Task: find the pressure at which the band gap of CdTe (zinc blende) reaches 0.765 eV within 0.010 eV, using AM05 calculations in Elk. Before these calculations, the structures were relaxed using r2SCAN. Runs are possible only at 0, 1, 2, 3 and 4 GPa.

Start at 0 GPa, which gives 0.629 eV.

Since the first run, at an end setting, already gave a value that is too low, only one side is left. Next: 2 GPa, giving 0.761 eV. This lies within the tolerance. Done after two runs.